Finding the biaxial strain in the (0001) plane at which Ti4WC5 (R-3m) reaches a target mean nearest-neighbour distance

Calculations with MACE-MPA-0 in MACE were used to determine the biaxial strain in the (0001) plane at which Ti4WC5 (R-3m) attains a mean nearest-neighbour distance of 2.1590 Å, within 0.0010 Å. Within this study, runs can be made at -0.8, 0, +0.8 and +1.6 % and at no other setting.

We started at +1.6 %, which gives 2.1722 Å. At this stage the result was too high. It is known that stretching a crystal usually moves its atoms apart, so +0.8 % was chosen next, giving 2.1652 Å. A straight line through the last two runs reaches the target at about +0.09 %. The nearest available setting, 0 %, gives 2.1586 Å. Since this result is within the tolerance, no further runs were needed. In total, the search took three runs.